The task is to find which of 8 crystals of three elements has an effective hole mass of 0.554 mₑ, within 0.030 mₑ. The effective hole mass is calculated for one candidate at a time with WC in FLEUR. We did not relax the structures with the same method: that step was done with PBEsol. We start from the band gap of the candidates, taken from earlier calculations and collected in the table below.

| candidate | band gap (eV) |
|---|---|
| Ga2BP3 (P3m1) | 0.7 |
| NbCoSi (half-Heusler) | 0.8 |
| Na3LiH4 (Pm-3m) | 3.4 |
| InBN2 (P-4m2) | 0.8 |
| GdLuO3 (P-3m1) | 3.2 |
| AlInAs2 (R3m) | 0.5 |
| MgTiO3 (R3m) | 2.3 |
| KYSe2 (R-3m) | 1.8 |

In earlier results for crystals of three elements, the effective hole mass has mostly been larger where the band gap is larger, so the band gap serves as a guide for picking candidates. The first candidate is Na3LiH4, and its effective hole mass comes out as 0.974 mₑ. Since the value is too high, we pick MgTiO3, whose band gap is smaller at 2.3 eV. The calculation gives 1.421 mₑ. Against the rule of thumb, MgTiO3 takes us further from the target. Clearly other factors matter besides the band gap, so the search continues. Since the value is too high, we pick Ga2BP3, whose band gap is smaller at 0.7 eV. The calculation gives 0.240 mₑ. Since the value is too low, we pick NbCoSi, whose band gap is larger at 0.8 eV. The calculation gives 0.539 mₑ. That settles it after four runs: this crystal is the one we were looking for.